### A target elastic constant C11 among crystals that contain strontium

The question is which of 9 crystals that contain strontium has an elastic constant C11 of 270.6 GPa, within 9.0 GPa. The elastic constant C11 is calculated with PBE in GPAW, one candidate at a time.

Earlier calculations give the formation energy for every candidate. They are listed here.

| candidate | formation energy (eV/atom) |
|---|---|
| SrO (rock salt) | -2.7030 |
| SrHg (CsCl type) | -0.5413 |
| SrCl2 (fluorite) | -2.5445 |
| BaSrF4 (R-3m) | -3.8725 |
| SrGe2 (I4/mmm) | -0.1790 |
| SrTi2SnO6 (P4/mmm) | -2.6397 |
| SrMoGeO6 (P312) | -2.1303 |
| Sr2HfPbO6 (Fm-3m) | -2.4487 |
| Sr7Ca (Fm-3m) | 0.0089 |

Among crystals that contain strontium, a higher formation energy usually goes with a lower elastic constant C11. The search uses this to pick the next candidate.

First, SrTi2SnO6 is calculated. It gives 300.9 GPa. This lies above the target. Next is SrMoGeO6, whose formation energy is higher, at -2.1303 eV/atom. Its result is 208.6 GPa. A linear estimate from the last two results points to a formation energy near -2.4725 eV/atom. The closest remaining candidate is Sr2HfPbO6 (-2.4487 eV/atom). Its result is 264.4 GPa. The result is within the tolerance of the target. This crystal is the answer, found after three runs.